Dependence of the band gap of SiO2 (rutile) on the biaxial strain in the (100) plane

This section determines the biaxial strain in the (100) plane that brings the band gap of SiO2 (rutile) to 5.680 eV, to within 0.050 eV, using revPBE as implemented in ABINIT. Before these calculations, the structures had been relaxed with PBEsol. Calculations are available only at the settings -2, -1, 0, +1 and +2 %.

Starting at 0 %, the calculation produces 5.439 eV. This is too low. A single run does not show which way the setting should move, so a second run is made at +2 %. It gives 4.995 eV. A straight line fitted to the previous two runs crosses the target at about -1.1 %. The next calculation uses the closest available setting, -1 %, and yields 5.671 eV. This is close enough to the target of 5.680 eV, and the search stops.